Using r2SCAN in VASP, we calculate the formation energy of 11 crystals that contain germanium one by one until a value of -1.523 eV/atom, within 0.070 eV/atom, turns up.

For each candidate, the volume per atom from earlier calculations is listed here.

| candidate | structure | volume per atom (Å³) |
|---|---|---|
| PdIrGe | P4/nmm | 15.8 |
| ZrTiSiGe | Pmmm | 17.1 |
| ZrSiGeSnO8 | Pmmm | 10.7 |
| SiGe7Sn4 | P3m1 | 26.5 |
| Pd2Si3Ge | Pn-3m | 16.5 |
| Ge2Sn2TeSe3 | P4/mmm | 26.0 |
| Cd4Si3GeAs4P4 | P1 | 22.9 |
| ZnGeO3 | R-3c | 11.1 |
| Ge2SiN4 | P2_1/m | 11.7 |
| CdGeP2 | I-42d | 22.5 |
| Si4Ge4PbC | R3m | 21.0 |

The choice is guided by earlier results for crystals that contain germanium, where a larger volume per atom mostly went along with a higher formation energy. The first candidate is CdGeP2, with a formation energy of -0.162 eV/atom. The value is above the target. A smaller volume per atom is therefore sought, and Ge2SiN4 (11.7 Å³) is calculated next, giving -0.570 eV/atom. The last value is too high. A smaller volume per atom points to ZrSiGeSnO8, at 10.7 Å³, which gives -2.400 eV/atom. The linear estimate from the last two results points to a volume per atom near 11.2 Å³. The nearest remaining crystal is ZnGeO3 (11.1 Å³), which gives -1.543 eV/atom. That matches the target within the tolerance. This crystal is the one we were looking for.